Screening of crystals that contain titanium by density of states near the Fermi level

To find a density of states near the Fermi level of 1.16 states/eV per atom within 0.04 states/eV per atom among 13 crystals that contain titanium, the candidates are calculated one by one with revPBE in Quantum ESPRESSO 7.5. The following table reports the mean nearest-neighbour distance of each candidate from earlier calculations.

| candidate | structure | mean nearest-neighbour distance (Å) |
|---|---|---|
| TiCu2Mo | Pmmm | 2.62 |
| Ti6SiSnB | P-6 | 2.53 |
| Ba2TiNbO6 | Fm-3m | 2.22 |
| TiC | rock salt | 2.17 |
| TiAlMoC | P-3m1 | 2.29 |
| TiTaCu2 | Pmmm | 2.73 |
| Hf2TiC2N | P3m1 | 2.25 |
| TiNbCN | P3m1 | 2.21 |
| TiRh | WC type | 2.66 |
| TiNbCu2 | Pmmm | 2.71 |
| TiAl | R-3m | 2.88 |
| TiRh | R-3m | 2.66 |
| TiRu | CsCl type | 2.68 |

For crystals that contain titanium, earlier results indicate that the mean nearest-neighbour distance and the density of states near the Fermi level mostly rise together: a larger mean nearest-neighbour distance tends to accompany a higher density of states near the Fermi level. The choice of candidates follows this. Starting with TiTaCu2, the density of states near the Fermi level is found to be 1.04 states/eV per atom. This result is too low, so the next candidate has a larger mean nearest-neighbour distance: TiAl, with 2.88 Å. It gives 1.14 states/eV per atom. This is the crystal that was looked for, and the search ends.